LuY2ScO6 (P3m1): the biaxial strain in the (0001) plane that gives a wanted minimum direct gap

We searched for the biaxial strain in the (0001) plane that brings the minimum direct gap of LuY2ScO6 (P3m1) to 4.126 eV within 0.004 eV, using PBE in Quantum ESPRESSO 7.5. No setting other than -0.75, 0, +0.75 and +1.5 % can be run.

The run at 0 % comes first and gives 4.187 eV. That is too high, and one run does not show which way to go, so a second run follows at -0.75 %. It gives 4.215 eV. A straight line through the last two runs reaches the target near +1.63 %. The nearest available setting, +1.5 %, gives 4.129 eV. The result is within tolerance, which ends the search after three runs.

Every run, listed in the order it was made:

```
strain (%),minimum direct gap (eV)
0,4.187
-0.75,4.215
1.5,4.129
```